Aim of this series: pick out, from 12 crystals that contain carbon, a crystal with a minimum direct gap of 3.91 eV within 0.10 eV, calculating one candidate at a time with LDA in VASP 6.6.1.

The mean nearest-neighbour distance of each candidate was already known from earlier calculations:

```
candidate     structure  mean nearest-neighbour distance (Å)
SnC                 R3m                                 2.17
TiSiC2            P-4m2                                 1.93
MgCN2          P6_3/mmc                                 1.46
Zn2C       antifluorite                                 2.20
AlAgC2O6            R-3                                 1.46
SiC3              P-4m2                                 1.68
KCdCO3F           P-6m2                                 1.74
LiAlC2O6            R-3                                 1.43
HfC                P3m1                                 2.13
B2CS              I-42d                                 1.71
RbZnCO3F          P-6m2                                 1.70
TiSi2C3            P3m1                                 1.90
```

Guide for the choice: in earlier results for crystals that contain carbon, those with a larger mean nearest-neighbour distance mostly had a smaller minimum direct gap. Started with KCdCO3F, which gave 2.00 eV. Too low, so a crystal with a smaller mean nearest-neighbour distance was taken next: LiAlC2O6 (mean nearest-neighbour distance 1.43 Å). It gave 5.22 eV. Since the value was too high, the next candidate needed a larger mean nearest-neighbour distance. SiC3, at 1.68 Å, was run and gave 1.70 eV. The last result was below the target. Next was MgCN2, chosen for its smaller mean nearest-neighbour distance of 1.46 Å, and it gave 3.88 eV. That matched the target of 3.91 eV within the tolerance, and the search among crystals stopped here.